The aim is to find the strain along [100] under uniaxial stress that gives SiO2 (C222_1) a transverse strain of -0.072 %, to within 0.020 %. We run calculations with PBE in VASP to find it. The runs are limited to -1, -0.5, +0.5 and +1 %.

The first run is at -1 %. It gives -0.150 %. The search started at one end of the range, and the result was too low. That leaves only the settings on one side. I chose +0.5 % for the next run. The result was 0.081 %.

A straight line through the last two runs reaches the target at about -0.49 %. The nearest setting we can use is -0.5 %. It gives -0.077 %. That is close enough to the target of -0.072 %. The search stops here.